The aim here is to find, among 9 crystals that contain titanium, one with a density of 3.9 g/cm³ to within 0.2 g/cm³. Each candidate gets its own PBE+rVV10L calculation in VASP 6.6.1, one after the other.

Below is the mean atomic mass for every candidate, known before the search starts.

```
candidate          structure  mean atomic mass (u)
PbTiO3      cubic perovskite                 60.61
TiAg                  P4/nmm                 77.87
TiRu               CsCl type                 74.47
TiAl                  P4/mmm                 37.42
Sr2TiBr2N2            I4/mmm                 58.70
Ti2N2O                Cmc2_1                 27.95
Sr2TiSnO6             P4/mmm                 43.78
HfTiO4                    Pc                 48.39
TiSn2Se6               P-3m1                 84.35
```

Earlier results for crystals that contain titanium show that those with a higher mean atomic mass mostly have a higher density. We use this to guide the choice. The search opens with TiSn2Se6. Its density is 5.5 g/cm³. The result is above the target, so the next pick has a lower mean atomic mass. That is TiRu, with 74.47 u, and it gives 8.5 g/cm³. For TiRu the result moved away from the target, which shows that the mean atomic mass alone does not settle it. The search continues. To bring the value down to the target, we chose a crystal with a lower mean atomic mass, namely Ti2N2O at 27.95 u. The result is 2.8 g/cm³. Drawing a straight line through the two latest results, the target should sit at a mean atomic mass of roughly 36.93 u. Among those left, TiAl is nearest at 37.42 u. Its result is 3.9 g/cm³. So this is the crystal we were looking for, and the search ends after four runs.